Candidate by candidate, r2SCAN calculations in GPAW test 8 crystals of space group I2_12_12_1 for a lattice parameter a within 0.02 Å of 6.10 Å.

We already know the mean atomic mass for all candidates. Here are the values.

| candidate | mean atomic mass (u) |
|---|---|
| HgSiSbAs | 106.3 |
| ScAgTeS | 78.1 |
| ZnSiSbAs | 72.5 |
| ZnSiBiSb | 106.1 |
| CdSiSbAs | 84.3 |
| AlGaAsP | 50.7 |
| AlAgSeS | 61.5 |
| ZnSiAsP | 49.8 |

Earlier data on crystals of space group I2_12_12_1 suggest that the mean atomic mass and the lattice parameter a rise together: a higher mean atomic mass mostly comes with a larger lattice parameter a. The choice of candidates follows this.

The search starts with AlAgSeS. Its lattice parameter a is 5.77 Å.

Too low. We turn to CdSiSbAs, whose mean atomic mass is higher at 84.3 u, and obtain 6.06 Å.

Since the value lies below the target, we choose ZnSiBiSb for its higher mean atomic mass, 106.1 u. Its result is 6.11 Å.

With that, the search finds its crystal and ends.